Search over thickness of a film with (001) faces for a given density of states near the Fermi level of Hf2TiN3 (Immm)

Task: set the thickness of a film with (001) faces so that the density of states near the Fermi level of Hf2TiN3 (Immm) is 0.51 states/eV per atom, within 0.01 states/eV per atom. Method: PBEsol. Program: GPAW. Calculations can be done at 4.7, 9.4, 14 and 18.7 Å and at no other setting.

First run at 4.7 Å. Result: 0.72 states/eV per atom.

The value from the first run is too high. That run used an extreme setting, so only one direction is left. We take 14 Å next. The result is 0.51 states/eV per atom. This lies within the tolerance. The search is complete after two runs.